Which of 10 crystals of three elements has a Debye temperature of 463.17 K, within 10.00 K? We calculate Debye temperature for one candidate at a time, at the MACE-MPA-0 level with MACE.

For every candidate, mean atomic mass is known in advance:

| candidate | structure | mean atomic mass (u) |
|---|---|---|
| CaSnO3 | R-3 | 41.4 |
| NiAgRu6 | P-6m2 | 96.6 |
| Ti4CuPd | P4/mmm | 60.2 |
| CoNiB2 | P2_1/m | 34.8 |
| HfGeO4 | Pmmm | 52.5 |
| Ge3Sn3N8 | P-6 | 49.0 |
| CoCu2Pt | Cmmm | 95.3 |
| Ta6As5P | P-62m | 124.3 |
| MnFe4Ni11 | Cm | 57.7 |
| In4As3P | P-43m | 89.4 |

Among crystals of three elements, a higher mean atomic mass has mostly gone with a lower Debye temperature in earlier results. The choice of candidates follows this trend. For Ge3Sn3N8, the first candidate, the calculated Debye temperature is 398.48 K. Since the value is too low, CoNiB2 is tried next, having a lower mean atomic mass of 34.8 u. It yields 665.65 K. A straight line through the last two results puts the target at a mean atomic mass of about 45.6 u. Closest among those left is CaSnO3 (41.4 u), which gives 463.45 K. Matching the target of 463.17 K, this crystal is the one sought, found after three runs.